For InSb (zinc blende), we vary the biaxial strain in the (001) plane and calculate the density with PBEsol in VASP until it meets 5.62 g/cm³, within 0.01 g/cm³. Only the settings 0, +1, +2 and +3 % are available for runs.

At 0 %, the first calculation yields 5.66 g/cm³.

The value so far is too high. Since stretching a crystal usually lowers its density, the search moves to +1 %, which gives 5.62 g/cm³. This lies within the tolerance of the target, so the search ends here.